The search is among 11 crystals that contain tin. The target is a band gap of 4.989 eV, within 0.100 eV. Calculations are made singly, with HSE06@PBE in GPAW 26.7.0. Relaxation of the structures was done beforehand, with rVV10. The table below gives the known mean atomic mass of every candidate.

```
candidate,mean atomic mass (u)
SrSnO2 (P4mm),59.58
CdSnO2 (Cmc2_1),65.78
SnSO4 (Pnma),35.79
Ge3SnTe2Se2 (Pm),93.72
GeSnBi4Te8 (P-1),146.29
ZnSn3O4 (Pmm2),60.69
SnSe (Cmcm),98.84
GeSnTeSe (Pm),99.48
Ge3Sn5O8 (Cm),58.71
SrSnBr4 (P4/nmm),87.66
MgZnSn2O4 (P4/nmm),48.89
```

It has been found for crystals that contain tin that, where the mean atomic mass is higher, the band gap is mostly smaller. This guides the search.

For SnSe, taken first, a band gap of 0.799 eV is found. Too low a value is found. Next comes SnSO4, whose mean atomic mass is lower, at 35.79 u. The result is 4.966 eV. With this crystal, the search is complete after two runs.